### Finding a set longitudinal speed of sound among crystals of four elements

Search over 11 crystals of four elements for a longitudinal speed of sound of 3.21 km/s, within 0.20 km/s. Method: PET-OMAD-S. Program: UPET 0.3.1. One candidate per run.

The mean nearest-neighbour distance of each candidate is known from earlier calculations. The table lists them.

\begin{tabular}{lrr}
\hline
candidate & structure & mean nearest-neighbour distance (Å) \\
\hline
CsPbBrCl2 & P4/mmm & 3.07 \\
Ga3InSb3As & R3m & 2.58 \\
GaIn3SbAs3 & Pm & 2.58 \\
Sc3Al2InN6 & P-1 & 2.11 \\
AlInSbN & R3m & 2.15 \\
Zr2Hf3C2N3 & Cm & 2.26 \\
Zr3HfCN3 & Pm-3m & 2.28 \\
KNaAg4S3 & Cm & 2.61 \\
MgGeAsP & I2\_12\_12\_1 & 2.41 \\
Ga4Bi2SbP & I-42m & 2.51 \\
TaNb3V2C6 & C2/m & 2.13 \\
\hline
\end{tabular}

For crystals of four elements, earlier results indicate that the longitudinal speed of sound is mostly lower where the mean nearest-neighbour distance is larger. The search uses this to decide which candidate to try. Starting with Sc3Al2InN6 gives a longitudinal speed of sound of 8.60 km/s. Too high, so the search moves to a larger mean nearest-neighbour distance. CsPbBrCl2 has 3.07 Å and gives 2.68 km/s. Below the target. A smaller mean nearest-neighbour distance is needed, so KNaAg4S3 comes next, with 2.61 Å. Its result is 3.21 km/s. This crystal meets the target. Done.